Searching crystals that contain nickel for a chosen density

Among 11 crystals that contain nickel, one with a density of 5.38 g/cm³ is sought. The tolerance is 0.10 g/cm³. Calculations run one by one with VASP 6.6.1 and BLYP.

For each candidate, the mean atomic mass is known in advance:

| candidate | mean atomic mass (u) |
|---|---|
| NiTe (NiAs type) | 93.15 |
| NiSb (NiAs type) | 90.23 |
| RbNiCl3 (P6_3/mmc) | 50.10 |
| AlNi (CsCl type) | 42.84 |
| AlNi3 (Cu3Au type) | 50.77 |
| NiSi2 (fluorite) | 38.29 |
| NiO (rock salt) | 37.35 |
| NiPdIrWMo (P3m1) | 127.42 |
| CaNi2 (cubic Laves) | 52.49 |
| NiSi (P2_13) | 43.39 |
| Ni3Si (Cu3Au type) | 51.04 |

This search draws on earlier results for crystals that contain nickel. In those, the density was mostly higher when the mean atomic mass was higher. The next candidate is chosen accordingly.

The search starts with NiPdIrWMo. The result is 13.43 g/cm³. This is above the target. The next candidate should have a lower mean atomic mass. The choice is NiSi2 (38.29 u), which gives 4.45 g/cm³. The last two results, joined by a straight line, suggest a mean atomic mass of about 47.52 u. Among those left, RbNiCl3 (50.10 u) is closest, and it gives 2.98 g/cm³. The result for RbNiCl3 moved away from the target. This runs against the rule of thumb. So the mean atomic mass is not all that counts. The search goes on. A result that is too low calls for a higher mean atomic mass. The candidate NiSb has 90.23 u. It yields 7.89 g/cm³. The target is lower. Hence CaNi2 is tried, whose mean atomic mass is lower at 52.49 u. Its value is 5.36 g/cm³. This is the crystal sought. The search stops after five runs.